### Finding the pressure that gives Bi2Sb2Te3Se3 (Cm) the wanted volume per atom

The question here is at which pressure the volume per atom of Bi2Sb2Te3Se3 (Cm) reaches 28.106 Å³, within 0.100 Å³. I answer it with calculations using vdW-DF-C09 in SIESTA. For reference, the settings that can be run are 0, 1.5, 3 and 4.5 GPa. Values in between cannot be computed directly.

The run at 0 GPa comes out at 30.538 Å³.

So far the result is too high. It is known that pressure lowers the volume per atom. That points to 3 GPa as the next setting, and it gives 28.801 Å³.

A linear estimate from the last two points puts the target near 4.2 GPa. I run at 4.5 GPa, the closest setting, and get 28.150 Å³.

The target is reached at 4.5 GPa, where the value is 28.150 Å³. In total, three runs were made.